Which of 12 crystals that contain silicon has a volume per atom of 18.07 Å³, within 0.20 Å³? We calculate the volume per atom one candidate at a time with PBEsol in VASP.

Below, each candidate is listed with its mean atomic mass, which we already know.

| candidate | structure | mean atomic mass (u) |
|---|---|---|
| LiCo2Si | Heusler | 38.22 |
| Hf3Si2GeSn2O16 | Pmm2 | 48.24 |
| HfTaNb2Si8 | Imm2 | 64.16 |
| NbW3Si8 | C2/m | 72.43 |
| TaWSi | Ima2 | 130.96 |
| ZrTiVSi3 | Amm2 | 45.71 |
| Hf2Si6GeC7 | P3m1 | 42.64 |
| HfTiSi | P6_3/mmc | 84.81 |
| Si4GeSn2PbC4 | Cm | 56.47 |
| Hf4Ni4SiPb3 | P-43m | 133.20 |
| Nb2Si3C5 | R3m | 33.01 |
| NbSi3C4 | R3m | 28.15 |

Among crystals that contain silicon, a higher mean atomic mass has mostly gone with a larger volume per atom in earlier results, which helps us decide what to try.

First up is ZrTiVSi3. Its volume per atom is 15.13 Å³. That is too low, so the next candidate should have a higher mean atomic mass: NbW3Si8, with 72.43 u. It gives 13.62 Å³. The result for NbW3Si8 moved away from the target, against the rule of thumb, so the mean atomic mass is not all that counts. The search goes on. With the result below the target, the next choice is Hf4Ni4SiPb3, which has a higher mean atomic mass of 133.20 u. Its result is 18.20 Å³. This crystal is the one we were looking for, and the search stops here.